### Tuning the density of Zr (hcp) through the pressure

The aim of this part of the work was to locate the pressure for which the density of Zr (hcp) equals 6.95 g/cm³ within a tolerance of 0.02 g/cm³. The calculations were carried out with PBEsol in CP2K. Since runs are possible only at 0, 2, 4 and 6 GPa, the answer is restricted to these values.

Starting at 2 GPa, we obtain 6.82 g/cm³.

It is known that pressure raises the density. As the current result was too low, this pointed to 4 GPa as the next setting, and the run there gave 6.95 g/cm³. The result is thus within the tolerance, and the search concluded after two runs in total.